Screening crystals of space group P4/mmm for a chosen Debye temperature

Among 13 crystals of space group P4/mmm, one with a Debye temperature of 377.2 K, within 10.0 K, is sought. Candidates are calculated one at a time with PET-OMAD-S in UPET 0.3.1.

The candidates and their known mean atomic mass are as follows:

```
candidate  mean atomic mass (u)
SbSe3                        90
AlGaBi2                     129
RhRe                        145
HfNbCN                       74
CdPbSe2                     119
CaPbTe2                     126
Li2AlPb                      62
ZnNiAu2                     130
NbAl2Ru3                     75
CaPbS2                       78
NbVC2                        42
CaPbSe2                     101
Sc2SeS                       50
```

Earlier results for crystals of space group P4/mmm show that those with a higher mean atomic mass mostly have lower values of Debye temperature. This guides the choice.

The first candidate is SbSe3, with a Debye temperature of 224.4 K. That is too low, so a crystal with a lower mean atomic mass comes next: Li2AlPb, with 62 u. It gives 227.9 K. The value is too low, so NbVC2 is tried next for its lower mean atomic mass of 42 u. It gives 726.2 K. By a straight line through the last two points, the target lies at a mean atomic mass near 56 u. The closest candidate left, Sc2SeS at 50 u, yields 412.2 K. The results so far and the rule that guided the search place the wanted mean atomic mass between 50 u and 62 u, but no untried candidate falls in that range. The closest result, after four runs, was that of Sc2SeS, at 412.2 K.